## Matching of a target maximum zone-centre phonon frequency without LO shift within a set of crystals that contain antimony

A maximum zone-centre phonon frequency without LO shift of 944 cm⁻¹, within 30 cm⁻¹, is sought among 13 crystals that contain antimony. For this purpose, the candidates are calculated individually with the chgnet package at the CHGNet 0.3.0 level. Known values of the mean atomic mass are collected for every candidate in the table below.

```json
[
  {"candidate": "V2AgSbO6", "structure": "R3", "mean atomic mass (u)": 42.8},
  {"candidate": "FeSbO4", "structure": "I4_1md", "mean atomic mass (u)": 40.3},
  {"candidate": "TaV2SbO10", "structure": "Pm", "mean atomic mass (u)": 40.3},
  {"candidate": "HfSb", "structure": "CsCl type", "mean atomic mass (u)": 150.1},
  {"candidate": "LuPb2SbO6", "structure": "P4/mmm", "mean atomic mass (u)": 80.7},
  {"candidate": "NbIn2SbO8", "structure": "P2", "mean atomic mass (u)": 47.7},
  {"candidate": "GaInSb2", "structure": "R3m", "mean atomic mass (u)": 107.0},
  {"candidate": "Ga4Sb3P", "structure": "P-43m", "mean atomic mass (u)": 84.4},
  {"candidate": "Fe2SbO5", "structure": "I4_1/amd", "mean atomic mass (u)": 39.2},
  {"candidate": "TaSbO5", "structure": "I4mm", "mean atomic mass (u)": 54.7},
  {"candidate": "InAlSb2", "structure": "P-4m2", "mean atomic mass (u)": 96.3},
  {"candidate": "LaAl2SbO6", "structure": "R32", "mean atomic mass (u)": 41.1},
  {"candidate": "Cu3WPb3Sb2O14", "structure": "P321", "mean atomic mass (u)": 63.6}
]
```

For crystals that contain antimony, a higher mean atomic mass has been found in earlier results to go mostly with a lower maximum zone-centre phonon frequency without LO shift, and the selection was guided accordingly.

1. The calculation for LuPb2SbO6, chosen as the first candidate, gives 734 cm⁻¹.
2. This result is too low, so a crystal with a lower mean atomic mass is taken next: TaSbO5, with a mean atomic mass of 54.7 u. It gives 941 cm⁻¹.

This is within the tolerance of the target, 944 cm⁻¹, and this crystal is therefore identified as the one sought. The search ended after two runs.